Which of the crystals that contain sulfur has the wanted band gap

Goal: a band gap of 2.15 eV, within 0.10 eV. Candidates: 17 crystals that contain sulfur. Method: PBE in Elk, one candidate per run. All structures had been relaxed with PBEsol first. That is a different method from the one used here. The table below gives the known mean atomic mass of each candidate.

```
candidate     structure  mean atomic mass (u)
Rb2S           P6_3/mmc                 67.67
Cd2TeS            P-4m2                 96.12
Ge2SnS3            P3m1                 60.02
Ti2SeS           Pmc2_1                 51.69
Zn2SeS              R3m                 60.45
IrS2               Pa-3                 85.45
MgS2               R-3m                 29.48
Li2S       antifluorite                 15.31
BaSnSO2          P4/mmm                 64.02
K3SbS4            I-43m                 45.91
NbCu3S4           P-43m                 51.47
LaS           rock salt                 85.48
Ca3CS             Pm-3m                 32.86
Na2Be3S4          P-6m2                 22.36
Cd2SeS              R3m                 83.96
CdHgSeS            P3m1                106.01
Zn4TeSeS2          Pmm2                 66.53
```

Among crystals that contain sulfur, earlier results link mean atomic mass and band gap. A higher mean atomic mass mostly means a smaller band gap. We pick candidates on that basis.

The calculation for Li2S comes first. It gives a band gap of 3.37 eV.

Too high. Next is K3SbS4, whose mean atomic mass is higher (45.91 u). The result is 2.20 eV.

The result meets 2.15 eV. This is the crystal we sought, found after two runs.